Problem: at which strain along [001] under uniaxial stress does the mean nearest-neighbour distance of MnPd (P4/mmm) reach 2.6870 Å, within 0.0007 Å? Calculations with optB86b-vdW in VASP answer this. The setting must be one of -0.75, 0, +0.75 and +1.5 %, as no other runs are possible.

At +1.5 %, the first run gives 2.6965 Å. Known from physics: stretching a crystal usually moves its atoms apart. With the current value too high, the search moves to +0.75 % and obtains 2.6917 Å.

From the last two runs, a linear estimate gives about +0.02 %. Of the settings available, 0 % is nearest: 2.6871 Å. Since this lies within the tolerance of the target value, no further runs are needed.